### Locating a target elastic constant C11 among crystals that contain nitrogen

Among 11 crystals that contain nitrogen, the search is for one with an elastic constant C11 of 174.9 GPa within 6.0 GPa, using MACE-MPA-0+D3(BJ) calculations in MACE, one candidate at a time. From earlier calculations, the volumes per atom of the candidates are as follows.

| candidate | volume per atom (Å³) |
|---|---|
| TaAgN2 (R-3m) | 13.492 |
| LuAl2CNO (R-3m) | 11.641 |
| ScAl5N6 (R32) | 10.219 |
| ScGa5N6 (R3) | 11.734 |
| ScInN2 (R3m) | 15.048 |
| Al2PN (P-6m2) | 15.681 |
| MgGeN2 (R3m) | 12.183 |
| YAl2CNO (R-3m) | 12.092 |
| ScAlIn2N4 (P-42m) | 13.832 |
| SiPbN2 (P3m1) | 15.867 |
| Hf2BrN2Cl (R3m) | 17.467 |

For crystals that contain nitrogen, earlier results point to a link: a larger volume per atom usually comes with a lower elastic constant C11. The search uses this as a guide.

First in line is SiPbN2, whose elastic constant C11 is 191.9 GPa. With the result too high, Hf2BrN2Cl is chosen for its larger volume per atom of 17.467 Å³. It yields 172.0 GPa. Thus the crystal being looked for is found after two runs.